This section identifies a crystal among 12 crystals that contain hafnium whose formation energy equals −2.532 eV/atom within 0.100 eV/atom. Each candidate is calculated in turn with MACE-MPA-0 in MACE. The table below gives the mean nearest-neighbour distance of every candidate from earlier calculations.

| candidate | structure | mean nearest-neighbour distance (Å) |
|---|---|---|
| Zr3HfN4 | P-6m2 | 2.2883 |
| HfSnPb2O6 | Fm-3m | 2.2394 |
| ZrHfO4 | P2_1/m | 2.0785 |
| HfTaSi2 | R-3m | 2.5876 |
| HfTi3N4 | Cmmm | 2.1489 |
| HfTiGe2O8 | I-4m2 | 1.8117 |
| HfNb3O8 | Cmmm | 2.0524 |
| HfGeO4 | P4/nbm | 1.8731 |
| ZrHfCo4Si2Ge2 | Amm2 | 2.3726 |
| HfSnO3 | cubic perovskite | 2.2427 |
| HfTi2CrN4 | Pmmm | 2.0853 |
| LiZr2Hf | Pmm2 | 3.0733 |

Among crystals that contain hafnium, earlier results indicate that the mean nearest-neighbour distance and the formation energy mostly rise together, with a larger mean nearest-neighbour distance pointing to a higher formation energy. This guides the search.

We start with LiZr2Hf and obtain a formation energy of 0.214 eV/atom. This is too high, so we turn to a crystal with a smaller mean nearest-neighbour distance: HfSnPb2O6, with a mean nearest-neighbour distance of 2.2394 Å, gives −2.116 eV/atom. A linear estimate from the last two results places the target near a mean nearest-neighbour distance of 2.0905 Å. The nearest remaining candidate, HfTi2CrN4 with 2.0853 Å, yields −1.443 eV/atom. The result for HfTi2CrN4 moves away from the target, against the rule of thumb, so the mean nearest-neighbour distance is not all that counts. We continue the search. To bring the value down, we move to HfTiGe2O8, which has a smaller mean nearest-neighbour distance (1.8117 Å). Its result is −2.528 eV/atom. The value matches the target of −2.532 eV/atom within the tolerance, so this crystal ends the search after four runs.